The aim is to locate the strain along [010] under uniaxial stress for which Fe6Ru (C2/m) has a volume per atom of 12.097 Å³, accurate to 0.010 Å³, and UPET calculations at the PET-OMat-S level serve this purpose. Because runs can be performed only at -1.5, 0, +1.5 and +3 %, the discussion that follows is confined to these settings.

At −1.5 %, the initial calculation yields 11.904 Å³.
The result so far was too low, and since stretching a crystal usually gives it more volume, the next run used 0 %, which gave 11.997 Å³.
Linear estimation from the two most recent results places the target near +1.6 %. The closest setting on offer is +1.5 %, where the result is 12.093 Å³.
This lies within the tolerance, and the search ended there.